It is to be found which of 9 crystals of 5 elements reaches a formation energy of -0.5043 eV/atom to within 0.0500 eV/atom. For this, PBE+D3(BJ) calculations in GPAW are run on one candidate at a time. The table below lists the known mean atomic mass of each candidate.

```
candidate       structure  mean atomic mass (u)
Bi2Sb2Te3Se2S          Pm                123.43
Ga3In9TeSe9S2        P31m                 89.38
GaGeSnSb3S8            Pm                 63.06
Ga6In6Te5SeS6        P31m                 84.02
Bi2Sb2Te2SeS3          Pm                109.18
Ga6In6TeSe9S2        P31m                 83.74
Al3Ga5Te2Se3S3       P3m1                 63.62
ZrHf2TiBr4N4         Fmm2                 72.64
Cs2InAgBr2Cl4      I4/mmm                 79.01
```

The selection is guided by a trend seen in earlier results for crystals of 5 elements: where the mean atomic mass is higher, the formation energy is mostly higher as well.

1. A first calculation was made for Cs2InAgBr2Cl4, giving -1.4780 eV/atom.
2. Since the result was too low, Bi2Sb2Te2SeS3 was chosen next for its higher mean atomic mass of 109.18 u. A value of -0.2721 eV/atom was obtained.
3. Since the result was too high, Ga3In9TeSe9S2 was chosen next for its lower mean atomic mass of 89.38 u. A value of -0.4913 eV/atom was obtained.

With this result, the crystal sought is identified, and the search is stopped.